**Tuning the volume per atom of InAgO2 (R-3m) by biaxial strain in the (0001) plane**

Calculations with PET-MAD-S 1.6+D3(BJ) in UPET 0.3.1 were used to determine at which biaxial strain in the (0001) plane the volume per atom of InAgO2 (R-3m) came to 14.78 Å³, within 0.02 Å³. Runs were possible at -1, -0.5, 0, +0.5 and +1 % and at no intermediate or further settings.

The first value obtained, at +0.5 %, was 14.67 Å³. Because stretching a crystal usually gives it more volume, and the value obtained so far was too low, the appropriate next setting was +1 %. It gave 14.78 Å³. The search was therefore finished, having reached 14.78 Å³ within the tolerance.